Which of 12 crystals of the Cu3Au type has a longitudinal speed of sound of 5.44 km/s, within 0.10 km/s? The longitudinal speed of sound is calculated for one candidate at a time with PET-OMat-S in UPET 0.3.1.

Each candidate is listed below together with its known mean atomic mass.

| candidate | mean atomic mass (u) |
|---|---|
| YGa3 | 74.52 |
| YAl3 | 42.46 |
| Sc3Zn | 50.06 |
| Co3Pd | 70.80 |
| AlNi3 | 50.77 |
| YTl3 | 175.51 |
| PdRu3 | 102.41 |
| Ag3Pt | 129.67 |
| Cu3Ag | 74.63 |
| YIn3 | 108.34 |
| TiCo3 | 56.17 |
| Ni3Sn | 73.70 |

For crystals of the Cu3Au type, previous results indicate that the longitudinal speed of sound is mostly lower where the mean atomic mass is higher. The choice of candidates is guided accordingly. The first result, for YGa3, is 4.06 km/s. The last value being too low, YAl3 follows, with a lower mean atomic mass of 42.46 u. It returns 6.33 km/s. The straight line through the two most recent results reaches the target near a mean atomic mass of 55.03 u. TiCo3, with 56.17 u, is the closest candidate left. Its result is 5.88 km/s. Drawing a straight line through the last two points gives a mean atomic mass of approximately 69.58 u. Among the candidates not yet calculated, Co3Pd (70.80 u) is nearest, and it gives 5.42 km/s. With this result inside the tolerance, the crystal is identified and the search stops.